## The pressure that gives AlIn2N3 (Cmc2_1) a chosen minimum direct gap

At what pressure does the minimum direct gap of AlIn2N3 (Cmc2_1) come to 1.92 eV, within a tolerance of 0.02 eV? Calculations with HSE06@PBE in GPAW are used to find out. All structures were first relaxed with PBE, and the properties were then calculated on those geometries. Calculations for this entry are available only at 0, 5, 10 and 20 GPa.

Starting at 0 GPa, the calculation gives 1.45 eV.

The opening run sat at the end of the available range and fell short of the target. Only one direction is left to try, so 5 GPa follows, with a result of 1.60 eV.

Taking a straight line through the previous two runs, the target falls at about 15.7 GPa, and the closest setting that can be used, 20 GPa, produces 1.93 eV.

The result lies within the allowed deviation from the target, so the search ends after three runs.